Find the thickness of a film with (010) faces that brings the ionisation energy of Hg4TeSeS2 (Cm) to 5.33 eV within 0.01 eV. Calculations use PBEsol in Quantum ESPRESSO. Only 4.3, 6.5, 8.6 and 10.8 Å may be used as settings for the runs.

We start at 10.8 Å and obtain 5.24 eV.

Since the first run was already at an end of the range and came out too low, all remaining settings lie on one side. 8.6 Å is next and gives 5.28 eV.

Continuing in the same direction, at 6.5 Å the result is 5.30 eV.

Since the last step did not go far enough, 4.3 Å is tried next, giving 5.33 eV.

This is within the tolerance of the target, so the search ends here.